### Looking through crystals that contain magnesium for the right effective electron mass

The question was which of 11 crystals that contain magnesium has an effective electron mass of 0.41 mₑ, within 0.01 mₑ. I calculated the effective electron mass one candidate at a time with PBEsol in VASP.

From calculations done before, the band gap of each candidate is as follows:

| candidate | band gap (eV) |
|---|---|
| Mg4SeO3 (Pm-3m) | 3.12 |
| Mg3ZnCd4Te8 (I-4m2) | 1.18 |
| Mg5TeSeS3 (R3m) | 1.11 |
| Mg3CdO4 (Pm) | 1.71 |
| Mg5TeSeS3 (Imm2) | 1.70 |
| K3NaMg4Sb4 (I4mm) | 1.17 |
| SrMgHf2O6 (I-42m) | 3.67 |
| Mg8SeS7 (P3m1) | 2.68 |
| MgZnCd2S4 (P222_1) | 1.73 |
| CaMgTe2 (P3m1) | 2.26 |
| K2CaMgF6 (Fm-3m) | 6.68 |

The guide here was a trend from earlier results for crystals that contain magnesium, in which a larger band gap mostly comes with a larger effective electron mass.

1. The first candidate was Mg5TeSeS3 (Imm2), and its effective electron mass came out as 0.23 mₑ.
2. That is too low, so the next candidate needed a larger band gap: SrMgHf2O6, with 3.67 eV. It gave 0.41 mₑ.

This one fits, and the search ended after two runs.